For MoN (P6_3mc), runs with PET-MAD-S 1.6 in UPET 0.3.1 search for the biaxial strain in the (0001) plane that brings the volume per atom to 9.938 Å³, within 0.020 Å³. At settings other than -3, -2, -1 and 0 %, no runs can be done.

The search begins at 0 %, with a result of 10.060 Å³.

Next is -1 %, chosen because stretching a crystal usually gives it more volume and the value so far is too high. It gives 9.933 Å³. The target of 9.938 Å³ is met within the tolerance, and the search is complete after two runs.